# Setting the biaxial strain in the (0001) plane so that KZnP (P6_3/mmc) has the required minimum direct gap

The minimum direct gap of KZnP (P6_3/mmc) is to be brought to 0.854 eV, within 0.006 eV, by choosing the biaxial strain in the (0001) plane. Each run is a revPBE calculation in VASP. The runs are restricted to -1, 0, +1 and +2 %, and no other settings are available.

Starting at 0 %, the calculation gives 0.830 eV.

Too low, but the direction cannot be judged from one point. A second run at −1 % gives 0.852 eV.

This is within the tolerance of the target, so the search ends here.